## Search among crystals of three elements for a target maximum zone-centre phonon frequency without LO shift

Among 10 crystals of three elements, a maximum zone-centre phonon frequency without LO shift of 762 cm⁻¹, within 20 cm⁻¹, is sought. Each candidate is calculated in turn with PW91 in SIESTA 5.4.2. The table gives the mean nearest-neighbour distance of every candidate from earlier calculations.

| candidate | structure | mean nearest-neighbour distance (Å) |
|---|---|---|
| PdPbS2 | Imma | 2.49 |
| Al2CuAg | Imm2 | 2.67 |
| RuWO4 | Cmmm | 1.97 |
| CsClO4 | F-43m | 1.80 |
| Al4As3P | Cm | 2.44 |
| Na3CuCl4 | P-43m | 2.49 |
| Li2MgSb | P6_3/mmc | 2.80 |
| ZnGeN2 | R3m | 1.91 |
| Li2CuO2 | Immm | 1.97 |
| ZrHfO4 | Cmmm | 2.10 |

The choice is guided by earlier results for crystals of three elements: a larger mean nearest-neighbour distance usually comes with a lower maximum zone-centre phonon frequency without LO shift. Starting with Al2CuAg gives a maximum zone-centre phonon frequency without LO shift of 325 cm⁻¹. The result lies below the target, so ZrHfO4 is tried next, as its mean nearest-neighbour distance is smaller (2.10 Å). It gives 765 cm⁻¹. This is within the tolerance, and the search stops at this crystal after two runs.